## Searching crystals of space group P4mm for a chosen formation energy

This page tracks a search among 9 crystals of space group P4mm. The goal is a formation energy of −1.69 eV/atom, give or take 0.07 eV/atom. Candidates are calculated one by one with vdW-DF-cx in SIESTA. Earlier calculations give the mean nearest-neighbour distance of each candidate. The table below lists them.

| candidate | mean nearest-neighbour distance (Å) |
|---|---|
| MgSnS2 | 2.59 |
| Cr4Te3Se | 2.53 |
| CuSn3O4 | 2.15 |
| In2BiSb | 3.08 |
| Fe4Te3Se | 2.51 |
| BeSnS2 | 2.42 |
| Mn4Te3Se | 2.51 |
| MgPbO2 | 2.14 |
| MgSn3O4 | 2.17 |

We pick candidates using earlier results for crystals of space group P4mm. In that group, mean nearest-neighbour distances and formation energies mostly rise together.

1. For CuSn3O4, the first candidate, we get −1.22 eV/atom.
2. Since the value is too high, we look for a smaller mean nearest-neighbour distance. MgPbO2 has 2.14 Å. It gives −1.75 eV/atom.

This crystal meets the target of −1.69 eV/atom within the tolerance. We stop here, after two runs.